# Elastic constant C44 among crystals that contain lead

Exercise: which of 13 crystals that contain lead has an elastic constant C44 of 8.14 GPa, within 2.00 GPa? The elastic constant C44 is calculated one candidate at a time with PBE in VASP. Earlier calculations give the following values of volume per atom for the candidates.

| candidate | structure | volume per atom (Å³) |
|---|---|---|
| Fe2SnPbO6 | R3 | 12.4 |
| KPb2 | cubic Laves | 37.0 |
| SnPb2SeS2 | P3m1 | 27.4 |
| Sr2HfPbO6 | P4/mmm | 14.9 |
| LiPbI3 | cubic perovskite | 51.1 |
| SrTi2PbO6 | Fm-3m | 12.4 |
| Pt3Pb | Cu3Au type | 17.6 |
| SnPb4Se5 | I4/mmm | 29.6 |
| Ca2ZrPbO6 | P4/mmm | 14.7 |
| Ge2SnPb | P-4m2 | 31.7 |
| GePb4C3 | P-43m | 22.5 |
| Zr2SnPbO6 | P4/mmm | 14.6 |
| Ba2PbO4 | I4/mmm | 18.5 |

For crystals that contain lead, earlier results indicate that the elastic constant C44 is mostly lower where the volume per atom is larger. The choice of candidates follows this trend. A first calculation, for SrTi2PbO6, yields an elastic constant C44 of 102.70 GPa. The value exceeds the target, so the choice moves to a larger volume per atom. LiPbI3 (51.1 Å³) gives 1.62 GPa. The result is below target, so a smaller volume per atom is called for. KPb2 has 37.0 Å³ and comes out at 8.10 GPa. Since this agrees with the target 8.14 GPa, the crystal sought has been found.